InF3 (R-3c): reaching a set density by adjusting pressure

This part concerns InF3 (R-3c). Using r2SCAN calculations in GPAW, I search for the pressure at which its density is 5.963 g/cm³, give or take 0.050 g/cm³. For this question I am limited to the settings 0, 5, 10 and 15 GPa, and I cannot place runs between them.

At 0 GPa I get 4.921 g/cm³.
The value so far was too low. Since pressure raises the density, I moved to 10 GPa, on the side this points to, and obtained 5.850 g/cm³.
The change was in the right direction but too small. At 15 GPa, further along, the result is 6.106 g/cm³.
The results for 10 GPa and 15 GPa, two neighbouring settings, bracket the target of 5.963 g/cm³, but both are outside the tolerance, so the search ends without a match. My closest result is 5.850 g/cm³, for 10 GPa. A straight line between the two results meets the target at about 12.2 GPa.